Target for this search: a mean nearest-neighbour distance of 2.1103 Å for WMoN2 (R3), within 0.0040 Å, set by choosing the share of Mo replaced by Cr. The runs are done with r2SCAN in the unnamed plane-wave code. We can run the calculations at 0, 33.3, 66.7 and 100 %, and at no other settings.

The search begins at 0 %, which gives 2.1687 Å. Starting from an end setting gave a result that is too high. The search therefore proceeds in the one direction left open, to 33.3 %, where the result is 2.1216 Å. Going further in the same direction, the run at 66.7 % gives 2.1105 Å. This lies within the tolerance, so the search ends here.

In the table that follows, each run described so far is listed in the order in which it was made.

```
share replaced (%),mean nearest-neighbour distance (Å)
0,2.1687
33.3,2.1216
66.7,2.1105
```